This search identifies, among 13 scandium vacancies, a crystal whose defect formation energy equals 9.2 eV within 0.5 eV, calculating one candidate at a time (PBEsol, the unnamed code). The outward shift of the neighbours of each candidate is known from earlier calculations, as listed below.

| candidate | crystal structure | defect | mean outward shift of neighbours (Å) |
|---|---|---|---|
| Sc3AlCu2 | P4/mmm | Sc vacancy (8-fold site), cell of 23 atoms | 0.03 |
| SrSc2ZrO6 | Pmc2_1 | Sc vacancy, cell of 39 atoms | 0.14 |
| Sc2Si2O7 | C2/m | Sc vacancy, cell of 32 atoms | 0.40 |
| ScTaO4 | P2/c | Sc vacancy, cell of 23 atoms | 0.13 |
| Sc7P3 | P6_3mc | Sc vacancy (site 1 of 3), cell of 39 atoms | 0.00 |
| Sc3AlN4 | R-3m | Sc vacancy (site 1 of 2), cell of 31 atoms | 0.12 |
| Sc3InN4 | R-3m | Sc vacancy (site 1 of 2), cell of 31 atoms | 0.13 |
| Sc3GeN2 | P6_3/mmc | Sc vacancy (3-fold site), cell of 35 atoms | 0.20 |
| Sc2GaInO6 | R3 | Sc vacancy (site 1 of 2), cell of 39 atoms | 0.21 |
| Sc2O3 | Ia-3 | Sc vacancy (site 1 of 2), cell of 39 atoms | 0.17 |
| Y2Sc3N5 | R-3m | Sc vacancy (site 2 of 2), cell of 39 atoms | 0.15 |
| ScInN2 | P4/mmm | Sc vacancy, cell of 31 atoms | 0.15 |
| Sc3Al2InN6 | P3m1 | Sc vacancy (site 3 of 3), cell of 47 atoms | 0.12 |

Earlier results for scandium vacancies show that a larger outward shift of the neighbours mostly goes with a higher defect formation energy, which guides the choice. The Sc vacancy in Sc2O3 is tried first, with a defect formation energy of 14.0 eV. The value is too high. The Sc vacancy in Sc3AlCu2, with a smaller outward shift of the neighbours (0.03 Å), gives 2.2 eV. Too low. A larger outward shift of the neighbours is needed, so the Sc vacancy in Y2Sc3N5 (outward shift of the neighbours 0.15 Å) is calculated, giving 10.0 eV. A linear estimate places the target near an outward shift of the neighbours of 0.14 Å. The closest remaining candidate, the Sc vacancy in SrSc2ZrO6 at 0.14 Å, yields 13.0 eV. The step to the Sc vacancy in SrSc2ZrO6 went the wrong way, showing that the outward shift of the neighbours is not all that counts. We continue. Since the value lies above the target, we turn to the Sc vacancy in Sc3Al2InN6, whose outward shift of the neighbours is smaller at 0.12 Å. It gives 9.1 eV. The search stops here: this is the crystal sought.